Matching a wanted band gap within crystals that contain gallium

The goal is a band gap of 0.536 eV, within 0.090 eV, found among 10 crystals that contain gallium. The band gap of each candidate is calculated in turn with WC in Elk. The crystal structures were relaxed beforehand with PBEsol.

The table below gives the mean atomic mass of each candidate, which is known beforehand.

```
candidate    structure  mean atomic mass (u)
GaAlN2             R3m                 31.18
Sc2GaInO6        P-3m1                 37.04
YGa2            P6/mmm                 76.12
GaIn2N3          P-3m1                 56.90
AlGaAsP            R3m                 50.65
ScGaN2            R-3m                 35.67
V3Ga             Pm-3n                 55.64
GaN        zinc blende                 41.87
GaBSbP            P3m1                 58.32
GaInN2            R-3m                 53.14
```

We can use a trend seen before in crystals that contain gallium: a higher mean atomic mass mostly comes with a smaller band gap. It points to the next candidate. Candidate one is AlGaAsP, which gives 1.143 eV. That is above the target. A crystal with a higher mean atomic mass should help, so GaBSbP (58.32 u) is next, giving 0.562 eV. This is the crystal we were looking for, so the search stops here.